**Searching films that contain hafnium for a wanted electron affinity**

Calculations with LDA in VASP 6.6.1, one candidate at a time, should find which of 11 films that contain hafnium has an electron affinity of 3.812 eV within 0.200 eV.

We know the band gap of each candidate from earlier calculations, and the table shows these values.

| candidate | crystal structure | film | band gap (eV) |
|---|---|---|---|
| Sr2HfTiO6(100) | I4/m | 8.3 Å | 3.0 |
| HfGeO4(100) | Cmmm | 6.5 Å | 1.8 |
| HfSnO4(100) | Cmmm | 13.4 Å | 1.5 |
| HfSiC2(11-20) | P3m1 | 10.0 Å | 1.3 |
| ZrHfO4(010) | Pmmn | 7.1 Å | 3.4 |
| Sr2HfSnO6(100) | I4/m | 8.5 Å | 2.6 |
| HfO2(100) | P4_2/nmc | 8.8 Å | 3.3 |
| Hf3Sn2O10(100) | – | 9 Å, Sn at the surface | 0.5 |
| HfWO4(001) | P2_1/c | 5.1 Å | 0.9 |
| Zr2Hf3O10(100) | – | 9 Å, Zr at the surface | 3.0 |
| SrHfN2(11-20) | R-3m | 4.9 Å | 0.2 |

Earlier results for films that contain hafnium show that those with a larger band gap mostly have a smaller electron affinity, and this guides the choice of the next candidate.

For HfO2(100), the first candidate, the calculated electron affinity is 2.122 eV. The result lies below the target. We therefore turn to HfGeO4(100), whose band gap of 1.8 eV is smaller, and obtain 6.558 eV. A linear estimate from the last two results points to a band gap near 2.7 eV. The closest remaining candidate is Sr2HfSnO6(100) (2.6 eV), which yields 3.725 eV. So the search ends here, with the crystal it looks for.